### Search for a target effective electron mass among crystals that contain bismuth

To find which of 9 crystals that contain bismuth has an effective electron mass of 0.37 mₑ within 0.01 mₑ, candidates are calculated singly with rev-vdW-DF2 in Quantum ESPRESSO 7.5.

Earlier calculations give the band gap for every candidate, as listed below.

```
candidate    structure  band gap (eV)
Mg3Bi2S2Cl8       C2/m           1.83
BiSBr             Pnma           1.83
Ge2Bi2Te4S         R3m           0.45
AgBiP2Se6          R-3           1.11
BiSbO4            Cmmm           0.78
BiIO            P4/nmm           1.44
GeBiSbTe4         P2/m           0.38
Ba2Bi2Se5        P-3m1           0.47
BiSbTeSeS           Cm           0.40
```

Earlier results for crystals that contain bismuth show that those with a larger band gap mostly have a larger effective electron mass. This trend guided the choice of candidates. The first candidate is Ge2Bi2Te4S, with an effective electron mass of 0.20 mₑ. Since the value is below the target, BiSbO4 is chosen for its larger band gap of 0.78 eV. Its result is 0.37 mₑ. This is the crystal sought. The search took two runs.